## Finding the biaxial strain in the (001) plane that gives NbC (rock salt) the wanted Fermi velocity

Our goal here: a Fermi velocity of 7.939 ×10⁵ m/s for NbC (rock salt), within 0.020 ×10⁵ m/s, by choosing the right biaxial strain in the (001) plane. All runs are done with PBE in GPAW. You can pick from 0, +0.75, +1.5 and +2.25 %, and no other settings are possible for the runs.

At 0 %, our first calculation gives 8.037 ×10⁵ m/s.

The first run, at the outermost setting, gave a value that is too high. With that, the search can only move in one direction. Next comes +1.5 %, with a result of 7.838 ×10⁵ m/s.

A linear estimate from the last two runs points to about +0.74 %. We take +0.75 %, the closest available setting, and get 7.938 ×10⁵ m/s.

That falls within the tolerance, so the search is finished.